The task is to find, among 14 films that contain silicon, the one with a work function of 2.696 eV within 0.040 eV. Calculations with PBE in VASP treat the candidates one by one.

Earlier calculations give the mean nearest-neighbour distance of each candidate, as the following table lists.

| candidate | crystal structure | film | mean nearest-neighbour distance (Å) |
|---|---|---|---|
| Ca4Mg6Si5(110) | – | 11 Å, Ca at the surface | 2.76 |
| HfCo2Si2(100) | I4/mmm | 5.6 Å | 2.33 |
| AlW2Si3(110) | P4mm | 9.1 Å | 2.58 |
| CrFeCoSi(110) | F-43m | 4.0 Å | 2.36 |
| TiTa2NbSi4(100) | – | 7 Å, Nb at the surface | 2.58 |
| CoNiSi(110) | half-Heusler | 7.6 Å | 2.25 |
| Sc2Pt3Si2(010) | Pbam | 13.1 Å | 2.55 |
| TaSi2(0001) | P6_422 | 6.6 Å | 2.61 |
| TiCoSi(100) | Pnma | 9.2 Å | 2.34 |
| YbZrSi2(010) | Amm2 | 8.2 Å | 2.64 |
| CoPdSi2(100) | P2_1 | 4.6 Å | 2.35 |
| PtIrSi2(010) | Pmc2_1 | 12.2 Å | 2.39 |
| TiNiSi4(11-20) | R-3m | 5.5 Å | 2.35 |
| NiRuSiGe(001) | P2_1 | 9.5 Å | 2.37 |

In earlier results for films that contain silicon, the work function is mostly smaller when the mean nearest-neighbour distance is larger. The candidates are chosen with this in mind.

TiTa2NbSi4(100) comes first and gives 4.088 eV. Since the value lies above the target, the search picks Ca4Mg6Si5(110), whose mean nearest-neighbour distance of 2.76 Å is larger. It gives 2.710 eV. The search ends here, after two runs, with this crystal as the answer.